**Progress on adjusting strain along [001] under uniaxial stress to bring the volume per atom of HfNbCr2Mo4 (P4/mmm) to a target value**

The question for HfNbCr2Mo4 (P4/mmm) is at which strain along [001] under uniaxial stress its volume per atom reaches 15.059 Å³, within 0.010 Å³. We answer it with PBEsol calculations in Quantum ESPRESSO 7.5. The setup allows runs at -1, 0, +1 and +2 % only, and nothing in between.

Our first calculation was done at +2 %. It gives 15.134 Å³. Our current value was too high. Physics helps here: stretching a crystal usually gives it more volume. That fixes the side of the next setting, +1 %, and the run there gave 15.064 Å³. This result is inside the tolerance, so the search is complete.